### Volume per atom of PtIrSiGe (Pm) as a function of biaxial strain in the (001) plane

The question here is at which biaxial strain in the (001) plane the volume per atom of PtIrSiGe (Pm) reaches 16.152 Å³, within 0.050 Å³. We answer it with calculations using PBE in VASP 6.6.1. Calculations are available only at the following settings: -3, -1.5, 0, +1.5 and +3 %.

Starting at 0 %, we obtain 15.663 Å³.

The value so far is too low. Since stretching a crystal usually gives it more volume, the next run moves to +1.5 %, which gives 15.903 Å³.

Drawing a straight line through the last two results, we expect the target at about +3.1 %. The run at +3 %, the nearest setting we can use, gives 16.141 Å³.

This is within the tolerance, so the search stops here.

The table below lists every run described above, in the order in which it was made.

<table>
<tr><th>strain (%)</th><th>volume per atom (Å³)</th></tr>
<tr><td>0</td><td>15.663</td></tr>
<tr><td>1.5</td><td>15.903</td></tr>
<tr><td>3</td><td>16.141</td></tr>
</table>